We have 16 point defects in crystals that contain zirconium and want one with a change in volume per atom of -1.2 %, give or take 0.2 %. The change in volume per atom is calculated with PBE+D3(BJ), using VASP, for one crystal at a time. For each candidate, the distance to the site's neighbours is known from previous calculations. We list these values first.

```
candidate	crystal structure	defect	mean distance to neighbours (Å)
ZrHf2Te3Se3	Cm	11.1% As	2.64
ZrTiSe2S2	Pm	As-doped, cell of 24 atoms	2.61
ZrMoS4	P-6m2	25% As	2.88
Zr2Te2SeS	P3m1	As-doped, cell of 24 atoms	2.62
Zr2TeS3	P3m1	I-doped, +3% biaxial strain in the (0001) plane, cell of 24 atoms	3.04
ZrHfTe3Se	P3m1	As-doped, cell of 36 atoms	2.63
ZrHfTeS3	P3m1	V-doped, cell of 24 atoms	2.43
ZrHf2TaSe8	P2/m	Sn-doped, cell of 24 atoms	2.72
ZrPCl	P3m1	Se-doped, +0.8% biaxial strain in the (0001) plane, cell of 27 atoms	2.72
Zr2HfS6	C2/m	16.7% Sb	2.59
ZrHf2Se6	P-3m1	4.17% P	2.56
ZrWSe2S2	P3m1	25% Cl	2.62
ZrSnTe2S2	P3m1	La-doped, cell of 24 atoms	2.73
ZrHfSeS3	P3m1	Sb-doped, cell of 36 atoms	2.93
Zr2HfSe4S2	P3m1	P-doped, cell of 36 atoms	2.56
ZrHfNbS6	Cm	16.7% P	2.52
```

We can use what is known about point defects in crystals that contain zirconium. In earlier results, those with a larger distance to the site's neighbours mostly had a larger change in volume per atom, and we choose the next candidate accordingly.

1. For I-doped Zr2TeS3, our first candidate, the calculation gives 4.2 %.
2. The result is above the target, so the next candidate should have a smaller distance to the site's neighbours. We take ZrHf2Se6 with 4.17% P, whose distance to the site's neighbours is 2.56 Å, and get -1.2 %.

This result agrees with -1.2 % within the tolerance, and the search ends with this crystal after two runs.